**Finding a suitable minimum direct gap among crystals that contain magnesium**

One by one, 15 crystals that contain magnesium are calculated with r2SCAN in the unnamed plane-wave code, with the goal of finding a minimum direct gap of 2.508 eV within 0.200 eV.

As a starting point, the following table gives the formation energy of each candidate, taken from earlier calculations.

| candidate | formation energy (eV/atom) |
|---|---|
| Mg3SeS2 (Imm2) | -1.594 |
| MgIn2O4 (spinel) | -2.133 |
| Mg2Sn (antifluorite) | -0.261 |
| MgZnCd2S4 (Pmmm) | -0.923 |
| Ba3MgNb2O9 (P-3m1) | -3.216 |
| MgHfF6 (R-3) | -3.995 |
| Mg2Pb2TeSe3 (P3m1) | -0.857 |
| Mg2ZnHg3O6 (C2/m) | -1.446 |
| Mg2ZnCdS4 (Pm) | -1.278 |
| Mg2TaSb3O12 (Cmm2) | -2.242 |
| MgZn4O5 (I-4m2) | -1.868 |
| MgAg2GeSe4 (I-4) | -0.550 |
| Mg4ZnO5 (I4/m) | -2.687 |
| Mg2V2O7 (C2/m) | -2.769 |
| MgSiO3 (C2/m) | -3.027 |

The choice of candidates is guided by earlier results for crystals that contain magnesium, in which a higher formation energy usually came with a smaller minimum direct gap.

We begin with MgZn4O5, for which the calculation gives 1.558 eV. Since the value is too low, we move to a crystal with a lower formation energy, namely Mg2TaSb3O12 at -2.242 eV/atom. Its result is 2.711 eV. Fitting a straight line to the last two results places the target at a formation energy of about -2.176 eV/atom. Among those left, MgIn2O4 with -2.133 eV/atom comes closest, and the calculation returns 2.599 eV. The search thus ends with this crystal, which matches the target of 2.508 eV within the tolerance. In total it took three runs.